The aim was to find the pressure at which the lattice parameter a of CS2 (rutile) reached 4.92 Å, within 0.02 Å. This was done with r2SCAN+rVV10 calculations in VASP. Runs were possible at 0, 0.5, 1, 1.5 and 2 GPa and at no intermediate or further settings.

The first value obtained, at 0 GPa, was 5.21 Å. At this stage the result was too high. It is known that pressure usually shortens the lattice parameters, so the search moved to 0.5 GPa. There the value was 5.07 Å. Drawing a straight line through the last two results placed the target near 1.04 GPa. The closest setting available was 1 GPa, and it gave 4.98 Å. A straight line through the last two runs reached the target at about 1.33 GPa. The nearest available setting was 1.5 GPa, which gave 4.92 Å. The result lay within the tolerance of the target, so the search for 4.92 Å was complete after four runs.